The workflow varies the pressure for MoC (WC type). It stops when the calculated c-axis product of resistivity and mean free path is within 0.04 ×10⁻¹⁶ Ω m² of 18.42 ×10⁻¹⁶ Ω m². All runs use PBEsol in the unnamed plane-wave code. The available settings are limited to 0, 5, 10, 15 and 20 GPa.

Run one uses 5 GPa. It yields 18.20 ×10⁻¹⁶ Ω m². The value is too low. One run is not enough to know which way to go. A second run at 10 GPa provides this. It gives 18.02 ×10⁻¹⁶ Ω m².

The last two results define a straight line. This line meets the target at about −1.1 GPa. The next run uses the nearest setting, 0 GPa, and gives 18.43 ×10⁻¹⁶ Ω m². This meets the tolerance. The workflow ends the search.